Candidates for a given formation energy among crystals of space group P3m1 that contain nitrogen

The question addressed is which of 12 crystals of space group P3m1 that contain nitrogen has a formation energy of -1.27 eV/atom, within 0.05 eV/atom. The formation energy is calculated one candidate at a time with MACE-MPA-0+D3(BJ) in MACE.

The table below lists the known mean atomic mass of each candidate.

```
candidate  mean atomic mass (u)
In8P7N                       72
ScAlN2                       25
Ga6As5N                      67
GaIn5N6                      61
Al2GaN3                      28
Al5InN6                      28
MgGeN2                       31
GaIn3N4                      59
In2PN                        69
ZnSiN2                       30
ScInN2                       47
Ga2BiN3                      65
```

The selection is guided by a trend seen in earlier results for crystals of space group P3m1 that contain nitrogen: where the mean atomic mass is higher, the formation energy is mostly higher as well. A first calculation was made for In2PN, giving 0.02 eV/atom. That is too high, so the next candidate should have a lower mean atomic mass: ScAlN2, with a mean atomic mass of 25 u. It gives -1.60 eV/atom. A straight line through the last two results puts the target at a mean atomic mass of about 34 u. Of the remaining candidates, MgGeN2 comes nearest (31 u), and it gave -0.55 eV/atom. Since the result was too high, Al2GaN3 was chosen next for its lower mean atomic mass of 28 u. A value of -1.24 eV/atom was obtained. With this result, the crystal sought is identified, and the search is stopped.